# Share of Ge replaced by Sn as a control on the volume per atom of Ga2Co3Ge2 (Immm)

This search targets a volume per atom of 15.1 Å³, within 0.1 Å³, for Ga2Co3Ge2 (Immm). The variable is the share of Ge replaced by Sn, and PET-OMat-S calculations in UPET supply each value. Runs are available at 0, 25, 50, 75 and 100 % and at no other settings.

The search starts at 25 %, where the result is 13.9 Å³. The first value is too low, but the way up is not yet clear. A run at 50 % gives 14.4 Å³. The linear estimate from the last two runs points to about 85 %. We run the nearest available setting, 75 %, and obtain 14.9 Å³. The last step goes the right way but not far enough, so the next run moves further, to 100 %, and gives 15.4 Å³. No available setting meets the target. The target of 15.1 Å³ lies between the results for 75 % and 100 %, which are neighbours, and 75 % comes closest with 14.9 Å³. Linear interpolation between them places the target near 85 %.

The table below lists every run described above, in the order in which it was made.

\begin{tabular}{lr}
\hline
share replaced (\%) & volume per atom (Å³) \\
\hline
25 & 13.9 \\
50 & 14.4 \\
75 & 14.9 \\
100 & 15.4 \\
\hline
\end{tabular}